The question is which of 10 crystals of two elements has a maximum zone-centre phonon frequency without LO shift of 1888.88 cm⁻¹, within 10.00 cm⁻¹. We calculate the maximum zone-centre phonon frequency without LO shift one candidate at a time, with PBEsol in Quantum ESPRESSO 7.5. Earlier calculations give the mean nearest-neighbour distance of each candidate, as listed below.

```
candidate	structure	mean nearest-neighbour distance (Å)
Al5Ni	P4/mmm	2.640
NbSi2	I4/mmm	2.669
Ga2Pd	antifluorite	2.553
AlPt	P4/mmm	2.658
TaW3	Cmmm	2.725
SrC2	C2/c	1.751
AuW	CsCl type	2.765
TiFe	CsCl type	2.525
OsP4	P2_1/c	2.213
CuRu3	P-6m2	2.596
```

For crystals of two elements, earlier results suggest that where the mean nearest-neighbour distance is larger, the maximum zone-centre phonon frequency without LO shift is mostly lower. That points us toward the next candidate.

1. For AuW, the first candidate, the maximum zone-centre phonon frequency without LO shift is 101.52 cm⁻¹.
2. That is too low, so we turn to a crystal with a smaller mean nearest-neighbour distance: OsP4, whose mean nearest-neighbour distance is 2.213 Å. It gives 521.75 cm⁻¹.
3. We are below the target, so we move to a smaller mean nearest-neighbour distance and take SrC2 (1.751 Å). The result is 1885.48 cm⁻¹.

This crystal satisfies the requirement, and we can stop after three runs.